The volume per atom of InBPN (P3m1) is to reach 14.703 Å³, within 0.060 Å³, by a suitable choice of share of P replaced by As. Calculations with PET-OMat-S in UPET find it. The search is restricted to 0, 25, 50, 75 and 100 %, since no other settings can be run.

Start at 0 %: the result is 14.117 Å³.

The first run, at an end of the range, falls short, so the remaining candidates all lie on one side of it. The next, 50 %, yields 14.678 Å³. This is within the tolerance, and the search stops here, after two runs.